The question is which of 13 crystals of space group R3m has a maximum zone-centre phonon frequency without LO shift of 384 cm⁻¹, to within 20 cm⁻¹. The maximum zone-centre phonon frequency without LO shift is calculated for one candidate at a time with UPET 0.3.1 at the PET-MAD-S 1.6 level. Previous calculations provide the mean nearest-neighbour distance for all of the candidates. These values are given below.

| candidate | mean nearest-neighbour distance (Å) |
|---|---|
| Re3MoTe4S4 | 2.4920 |
| Cu2HN | 1.5107 |
| Ge2SnPb5C2 | 2.5790 |
| B4P3N | 1.8179 |
| Sc3AlInN5 | 2.2006 |
| YSc2In2N5 | 2.2976 |
| Al3In2Sb4N | 2.4965 |
| Al3B2As2P3 | 2.1830 |
| ZrNbC | 2.2203 |
| TaSi4Ge4C | 2.2491 |
| Zn3BeSeS3 | 2.2614 |
| TiTa3C3 | 2.1656 |
| Sr2LiPt | 2.8868 |

Earlier results for crystals of space group R3m show that those with a larger mean nearest-neighbour distance mostly have a lower maximum zone-centre phonon frequency without LO shift, and this guides the choice of candidate.

The first candidate is TiTa3C3, whose maximum zone-centre phonon frequency without LO shift comes out at 692 cm⁻¹.

As the result exceeds the target, the next candidate should have a larger mean nearest-neighbour distance. YSc2In2N5, with 2.2976 Å, yields 656 cm⁻¹.

This is too high, so a crystal with a larger mean nearest-neighbour distance is taken next: Re3MoTe4S4, whose mean nearest-neighbour distance is 2.4920 Å. It gives 391 cm⁻¹.

The result agrees with the target of 384 cm⁻¹ to within the tolerance, so this crystal is the one required.